Finding the strain along [001] under uniaxial stress that sets the transverse strain of Zn6Al3GaO12 (Cm)

For Zn6Al3GaO12 (Cm), the strain along [001] under uniaxial stress is adjusted until the transverse strain comes to -0.4 %, within 0.1 %. The transverse strain is calculated with PBE in the unnamed code. Runs are available only at -2, -1, +1 and +2 %.

The first run, at -1 %, gives 0.4 %. The last result was too high. The next setting was chosen on the side indicated by a known effect. That effect is that a crystal that is stretched in one direction usually shrinks across it. With +1 %, the value is -0.4 %. This value lies close enough to the target of -0.4 %. The search is complete.